For Ti2N (I4_1/amd), the biaxial strain in the (100) plane giving a density of 4.963 g/cm³ (within 0.010 g/cm³) is determined by a series of r2SCAN runs in the unnamed code. No settings other than -3, -2, -1 and 0 % were considered in the runs.

A first run at 0 % gives 4.830 g/cm³.

The result is too low, and stretching a crystal usually lowers its density. The next setting is therefore -2 %, for which 4.965 g/cm³ is obtained.

This is within the tolerance, and the search is ended.